## Target minimum direct gap: a search among crystals that contain tin

Which of 11 crystals that contain tin has a minimum direct gap of 0.94 eV, within 0.10 eV? The minimum direct gap is calculated for one candidate at a time, with HSEsol in VASP. Before these calculations, the geometries were relaxed with LDA.

Known mean atomic mass of each candidate:

```
candidate  structure  mean atomic mass (u)
MgSnSeS          R3m                    64
Si3Sn           P3m1                    51
SnO2        P4_2/mnm                    50
Si3Ge4Sn       P-43m                    62
Ca2TiSnO6     P4/mmm                    34
ZnSnSb2        I-42d                   107
Si3Ge3Sn2       P3m1                    67
Ba2TiSnO6       Pmm2                    54
SnO2          P3_121                    50
SnS2           I-42d                    61
Ti3SnO8         C2/m                    33
```

Known trend for crystals that contain tin: as mean atomic mass rises, minimum direct gap mostly falls. The choice of candidates follows this.

The first candidate is SnO2 (P3_121). Its minimum direct gap comes out as 3.02 eV.

Too high. So the next pick has a higher mean atomic mass. MgSnSeS, with 64 u, gives 0.98 eV.

The target was 0.94 eV. This crystal meets it. No further candidates are needed.